## Minimum optical phonon frequency across crystals of space group P-42m: search for a target value

Among 10 crystals of space group P-42m, we look for one whose minimum optical phonon frequency equals 202 cm⁻¹, within 7 cm⁻¹, calculating one candidate after another with PBE in the unnamed code. For each candidate, earlier calculations supply the volume per atom, shown in the table that follows.

| candidate | volume per atom (Å³) |
|---|---|
| ScAlIn2N4 | 14.16 |
| Si14GeSn | 21.44 |
| Sc2HgS4 | 27.07 |
| NaAgO | 19.67 |
| Si14GePb | 21.64 |
| ScAlB2N4 | 9.00 |
| GeSnC14 | 7.67 |
| LiAgO | 15.00 |
| GeSnC6 | 9.58 |
| In2HgS4 | 27.02 |

Among crystals of space group P-42m, a larger volume per atom mostly goes with a lower minimum optical phonon frequency, according to earlier results. The search uses this to choose among the candidates.

A calculation on In2HgS4 opens the search and returns 42 cm⁻¹. Too low, so we turn to ScAlIn2N4, whose volume per atom of 14.16 Å³ is smaller. It gives 117 cm⁻¹. The result lies below the target. We move to a smaller volume per atom and take ScAlB2N4 (9.00 Å³), which yields 250 cm⁻¹. Joining the last two results by a straight line gives a volume per atom of roughly 10.86 Å³. We take GeSnC6 (9.58 Å³), the nearest candidate left, and obtain 205 cm⁻¹. After four runs, GeSnC6 reaches 205 cm⁻¹ and so meets the target of 202 cm⁻¹.